### Fe (I4/mmm): adjusting pressure to obtain a required density

The aim is to find the pressure at which Fe (I4/mmm) attains a density of 8.889 g/cm³ (tolerance 0.010 g/cm³). Calculations with PBE in VASP 6.6.1 are used to answer this. The runs were restricted to 0, 1.5, 3 and 6 GPa, and no other settings can be evaluated.

A first calculation is made at 0 GPa, with the result 8.623 g/cm³. At this stage the result is too low. It is known that pressure raises the density. The search therefore moves to 3 GPa, where the value is 8.763 g/cm³. On a linear estimate from the last two runs, about 5.7 GPa is required. The run at 6 GPa, closest to this, gives 8.889 g/cm³. The target is thereby reached within the tolerance, which ends the search after a total of three runs.

All runs are summarised in the following table in chronological order.

```
pressure (GPa)	density (g/cm³)
0	8.623
3	8.763
6	8.889
```